This search looked among 16 crystals that contain tin for one with a maximum zone-centre phonon frequency without LO shift of 565.13 cm⁻¹, within 30.00 cm⁻¹. Candidates were calculated one after another using PET-OMAD-S in UPET 0.3.1. The table below lists the mean nearest-neighbour distance of the candidates, taken from earlier calculations.

```
candidate     structure  mean nearest-neighbour distance (Å)
Cu3AuSn4           C2/m                                 2.59
Sn2Pb5Se2S5         R3m                                 2.94
InAg9AuSn          P4mm                                 2.89
Sn5Bi3              R3m                                 3.11
GeSnPb3C3           R3m                                 2.31
SiSnC              P3m1                                 2.07
GeSn4C3            Amm2                                 2.25
TaSi3SnC3          Pmm2                                 2.01
CdSnPbS3           I4mm                                 2.65
AlInSn4N2         P-6m2                                 2.57
SiGe4Sn              C2                                 2.47
Li3Ag3Sn2          Pmm2                                 2.84
Pd3Sn        Cu3Au type                                 2.81
SnSiO4              I-4                                 1.69
SiSnAs2           I-42d                                 2.49
ZnPtSn2           P-3m1                                 2.65
```

Among crystals that contain tin, a larger mean nearest-neighbour distance mostly went with a lower maximum zone-centre phonon frequency without LO shift in earlier results, and the search made use of this. The first candidate was TaSi3SnC3, with a maximum zone-centre phonon frequency without LO shift of 1092.30 cm⁻¹. Being too high, this pointed to a crystal with a larger mean nearest-neighbour distance. The choice was CdSnPbS3, with 2.65 Å, and it gave 260.27 cm⁻¹. A straight line through the last two results put the target at a mean nearest-neighbour distance of about 2.42 Å. Of the crystals left, SiGe4Sn came nearest (2.47 Å), and it gave 356.89 cm⁻¹. A linear estimate from the last two results placed the target near a mean nearest-neighbour distance of 2.08 Å. The closest remaining candidate was SiSnC, at 2.07 Å, which gave 822.74 cm⁻¹. From the last two results, a straight line pointed to a mean nearest-neighbour distance of about 2.29 Å. The remaining crystal closest to this was GeSnPb3C3, with 2.31 Å. Its result was 590.64 cm⁻¹. This was the crystal that had been looked for, and the search ended after five runs.